### Screening crystals that contain calcium by volume per atom

Question: which of 10 crystals that contain calcium has a volume per atom of 13.63 Å³, within 0.50 Å³? We calculate the volume per atom with PBE in VASP 6.6.1, one candidate at a time.

The mean atomic mass of every candidate is already known:

| candidate | structure | mean atomic mass (u) |
|---|---|---|
| RbCaFe4As4 | P4/mmm | 64.9 |
| CaBe6CdS8 | P-42m | 28.9 |
| NaCaLaBr6 | P312 | 75.7 |
| CaNi4Sb12 | Im-3 | 102.1 |
| BaCa2Sn3O9 | P4/mmm | 47.8 |
| Ca3Sc2Mn17Ge8 | Amm2 | 57.5 |
| Ca2MgMn3 | Ama2 | 44.9 |
| CaZrSi2Pb2 | Imm2 | 100.3 |
| CaF2 | rutile | 26.0 |
| Ca3Al2N4 | C2/c | 25.6 |

For crystals that contain calcium, earlier results point one way: a higher mean atomic mass mostly comes with a larger volume per atom. The choice of candidate follows this.

The first run, for CaZrSi2Pb2, gives 25.70 Å³.

Too high. So next a crystal with a lower mean atomic mass: BaCa2Sn3O9, whose mean atomic mass is 47.8 u. It gives 13.85 Å³.

This is the crystal that was sought, with a value matching 13.63 Å³.